This search covers 10 crystals of space group Immm. The goal is a maximum zone-centre phonon frequency without LO shift of 89.7 cm⁻¹, within 20.0 cm⁻¹. Candidates are calculated one at a time with PBEsol in the unnamed plane-wave code.

Previous calculations provide the bulk modulus for all candidates. They are listed in the following table.

```
candidate  bulk modulus (GPa)
AlMo3                   229.0
Pb3SeS2                  57.7
Ru3WO8                  274.3
Hf2AlSi2                146.9
VAu2                    171.3
V3CN2                   332.0
TiNbSi2                 158.7
VCo2                    240.6
Ba3LaBi2                 27.9
MoB4                    291.8
```

Earlier results for crystals of space group Immm show a trend. Those with a higher bulk modulus mostly have a higher maximum zone-centre phonon frequency without LO shift. We use this to choose the next candidate. First comes Pb3SeS2. The calculated maximum zone-centre phonon frequency without LO shift is 203.2 cm⁻¹. We are above the target. Next is Ba3LaBi2, with a lower bulk modulus of 27.9 GPa. Its result is 94.8 cm⁻¹. The value agrees with 89.7 cm⁻¹ within the tolerance. So this crystal is the one we wanted.